At which pressure does the lattice parameter a of LiNb2AlO6 (Pmm2) reach 3.100 Å, within 0.004 Å? We answer this with MACE-MPA-0 calculations in MACE. The accessible settings are restricted to 0, 2, 4, 6 and 8 GPa.

A first calculation at 0 GPa yields 3.112 Å. Because pressure usually shortens the lattice parameters, a value that is too high points to 2 GPa. It gives 3.092 Å. The neighbouring settings 0 GPa and 2 GPa bracket the target of 3.100 Å, but neither result is within tolerance. The closest is 2 GPa, with 3.092 Å. Linear interpolation between the two reaches the target at about 1.2 GPa.